The question is which of 9 crystals of four elements has an effective hole mass within 0.04 mₑ of 1.26 mₑ. Calculations with r2SCAN in VASP 6.6.1 are made for one candidate after another. The minimum direct gap of each candidate is known from earlier calculations. The following table lists these values.

| candidate | minimum direct gap (eV) |
|---|---|
| ScAl2GaN4 (P4/mmm) | 1.231 |
| Cd3HgSe2S2 (Pmm2) | 0.716 |
| SnPbBr2F2 (P4mm) | 2.658 |
| Ga2BAsP2 (I-4m2) | 0.731 |
| AlGa4InAs6 (P3m1) | 0.538 |
| ZnAu2SiS4 (I-42m) | 0.771 |
| Mg6Te2Se3S (P3m1) | 2.195 |
| AlGa2As2P (P3m1) | 1.541 |
| NaPCO (R3m) | 3.411 |

Earlier results for crystals of four elements show that those with a larger minimum direct gap mostly have a larger effective hole mass. This guides the choice of candidates. ScAl2GaN4 is calculated first. The result is 0.36 mₑ. A result that is too low calls for a larger minimum direct gap. The candidate SnPbBr2F2 has 2.658 eV. It yields 1.23 mₑ. With this result, the target of 1.26 mₑ is met within the tolerance. The crystal sought has thus been found.